At which strain along [010] under uniaxial stress does the band gap of SiO2 (C222_1) come to 7.260 eV, within 0.020 eV? Calculations with HSE06+D3(BJ)-ATM in the unnamed code answer this. For the crystal structures, a prior relaxation with PBEsol was used. At present, the runs are limited to 0, +1.5, +3 and +4.5 %.

Starting at 0 % gives a value of 7.362 eV. Starting from an end of the range produced a value that was too high, so all remaining candidates lie on one side. Next in line is +3 %, with a result of 7.316 eV.

Moving the same way, only further, the next run is at +4.5 % and gives 7.223 eV. Although the target of 7.260 eV lies between the results for +3 % and +4.5 %, no available setting reaches it within the tolerance. These two settings are neighbours. The closest result belongs to +4.5 %, at 7.223 eV, and interpolating linearly gives about +3.9 % for the target.